### Locating a target strain normal to the plane for Ti (hcp) by varying the biaxial strain in the (10-10) plane

Calculations with the unnamed plane-wave code, using r2SCAN, are employed to determine the biaxial strain in the (10-10) plane at which the strain normal to the plane of Ti (hcp) equals 1.028 % to within 0.200 %. Calculations are, however, available only at -2.4, -1.2, +1.2 and +2.4 %, so the answer must be drawn from these settings alone.

Starting at -2.4 %, one obtains 2.325 %. Because a crystal that is stretched in a plane usually gets thinner across it, a value that is too high indicates which side of the range to explore. The next run, at +1.2 %, yields -0.975 %.

On a linear estimate, the target should be met at approximately -1.0 %. The closest setting on offer is -1.2 %, and there the result is 1.071 %. This falls within the tolerance, and the search concludes after three runs.